**Formation energy of crystals that contain gallium and selection of a candidate**

This search concerns 14 crystals that contain gallium, of which one with a formation energy within 0.02 eV/atom of -0.18 eV/atom is to be found. Each candidate is evaluated separately in the unnamed code with PBE. The mean atomic mass of each candidate is already known and is listed below.

```
candidate    structure  mean atomic mass (u)
Al3GaIn2P6          Cm                    47
AlGa7Sb6N2         R3m                    80
Ga4Bi3As          Amm2                   123
AlGa5As6            R3                    69
Ga5Sb2As3          R3m                    82
AlGaSbAs          P3m1                    73
GaAlP2            P3m1                    40
Ga2PN              R3m                    46
GaInSb2           C2/m                   107
Ga2PbTe4         I-4m2                   122
GaIn4As5           R3m                    90
AlGa7As6N2         R3m                    62
Y2AlGa2InN6         P1                    45
Ga2In2Sb3As        R3m                   101
```

For crystals that contain gallium, earlier results indicate that the formation energy is mostly higher where the mean atomic mass is higher. The candidates are chosen on this basis. Starting with Al3GaIn2P6, a value of -0.45 eV/atom was obtained. To bring the value up, the next pick had a higher mean atomic mass. It was AlGa7Sb6N2, whose mean atomic mass was 80 u, and the result was 0.09 eV/atom. Joining the last two results by a straight line, the target corresponds to a mean atomic mass of approximately 64 u. The calculation for AlGa7As6N2, the nearest remaining candidate at 62 u, gave -0.19 eV/atom. This is within the tolerance of the target, so this crystal is the one sought, and the search was ended after three runs.